## The maximum zone-centre phonon frequency without LO shift of crystals that contain tellurium and the search for a target value

Among 12 crystals that contain tellurium, one with a maximum zone-centre phonon frequency without LO shift of 197.24 cm⁻¹ (tolerance 10.00 cm⁻¹) is sought. Each candidate is calculated in turn with PBE in CP2K 2026.2. Already available for all candidates is the mean atomic mass:

| candidate | structure | mean atomic mass (u) |
|---|---|---|
| TeSe5 | C2 | 87.1 |
| ReMoTe2C2 | P2/m | 93.6 |
| La2ZnP2Te | P-6m2 | 88.8 |
| ZnCd3Te4 | P-43m | 114.1 |
| YTe | WC type | 108.3 |
| CuAgGeTe3 | Cm | 104.5 |
| Sc2GeTe4 | I-4m2 | 96.1 |
| Zr2TeN | Pmm2 | 81.0 |
| Y2TeSe2 | I-4m2 | 92.7 |
| SrHgTe2 | R-3m | 135.9 |
| Cd3TeSeS | P3m1 | 96.0 |
| PbTe | NiAs type | 167.4 |

Earlier results for crystals that contain tellurium show that those with a higher mean atomic mass mostly have a lower maximum zone-centre phonon frequency without LO shift. This guides the choice.

Start with Y2TeSe2: 217.82 cm⁻¹. The result is too high. Cd3TeSeS, with the higher mean atomic mass of 96.0 u, follows and gives 253.25 cm⁻¹. Cd3TeSeS contradicts the rule of thumb, moving away from the target. The mean atomic mass is not all that counts, and the search goes on. To come down, the search turns to a higher mean atomic mass: YTe (mean atomic mass 108.3 u) yields 171.08 cm⁻¹. A linear estimate places the target near a mean atomic mass of 104.4 u. Of the remaining candidates, CuAgGeTe3 (104.5 u) is closest and yields 201.91 cm⁻¹. So this crystal is the one sought.